## Searching crystals of space group I4/mmm for a wanted elastic constant C12

Here we ask which of 15 crystals of space group I4/mmm comes within 7 GPa of an elastic constant C12 of 55 GPa. Calculations with SevenNet-l3i5 in SevenNet are run for one candidate after another.

Earlier calculations provide the formation energy of every candidate, as listed here.

```
candidate   formation energy (eV/atom)
Pt2BC2                          0.9494
HfH2                           −0.4756
Al3Mo                          −0.3766
Al4Co2RhRu                     −0.7717
Co2Cu                           0.0379
Pb3SeS2                        −0.5454
PtRhRu2                         0.0429
TaIn2Ni                         0.2291
Cs2CdCl4                       −1.6811
Sc4GaN5                        −1.5608
Cd4CBr4                        −0.1647
InNi3                          −0.0773
TiTa2Cr2C5                     −0.3149
FeCo2Ni                        −0.0568
Co4NiGe10                      −0.1937
```

Among crystals of space group I4/mmm, a higher formation energy usually goes with a higher elastic constant C12, according to earlier results. This helps us decide which candidate to try next. The search opens with Co4NiGe10, whose calculated elastic constant C12 is 95 GPa. Too high. The next candidate should have a lower formation energy, so we pick Pb3SeS2, with −0.5454 eV/atom, and get 50 GPa. So this crystal is the one we were searching for, and we can stop here.